In this example we had 15 crystals that contain lead and wanted to find one with a minimum direct gap of 3.763 eV, within 0.100 eV. We calculated the minimum direct gap with PBE in GPAW 26.7.0, one candidate at a time. For each candidate, the formation energy was available from earlier calculations, and we gathered these values into the table below.

```
candidate            formation energy (eV/atom)
HfTiPb2O6 (R3m)                         -2.3788
ZrSn2Pb3O9 (Pmm2)                       -1.7321
GePb2SeS2 (P3m1)                        -0.4230
PbTiO3 (R32)                            -2.1401
CsLiPb2Cl6 (P4/mmm)                     -1.3377
Mg3PbF8 (Cmmm)                          -3.0249
ScTaPb2S6 (Fm-3m)                       -0.8006
SiGe4PbN8 (C2/m)                         0.2348
SiPbO4 (C222_1)                         -1.6145
TaTlPb2O6 (Fm-3m)                       -1.4996
SnPbF4 (P2_1)                           -2.2862
Si3Pb2C5 (C2)                            0.4849
Cs2Pb2I3Br3 (Pmmm)                      -1.2602
TaPb2SbO6 (Amm2)                        -1.6648
SrSn2PbO6 (I-42m)                       -1.7821
```

We used a trend seen in earlier results for crystals that contain lead: those with a higher formation energy mostly had a smaller minimum direct gap. This guided which candidate we picked.

As the first candidate we took CsLiPb2Cl6. The result was 2.196 eV.

Too low. We moved to a crystal with a lower formation energy and chose Mg3PbF8, at -3.0249 eV/atom. Its result was 3.806 eV.

Since this matched the target of 3.763 eV closely enough, we had found the crystal we wanted.